The question addressed is which share of Si replaced by Ge gives Si3N4 (Fd-3m) a mean nearest-neighbour distance of 1.95 Å to within 0.01 Å. The answer comes from a series of PBE calculations in Quantum ESPRESSO. No runs can be made between the listed settings, which are 0, 16.7, 66.7, 83.3 and 100 %.

A first calculation at 16.7 % yields 1.83 Å.

As the result is too low and the direction of change is not yet known, the workflow tries 66.7 % next and obtains 1.91 Å.

The value approached the target but did not reach it, so the next run is made further along, at 83.3 %, giving 1.93 Å.

A linear estimate based on the last two runs gives about 100 %, and the run at the nearest available setting, 100 %, results in 1.95 Å.

The result is within the tolerance, so the workflow accepts it and stops the search.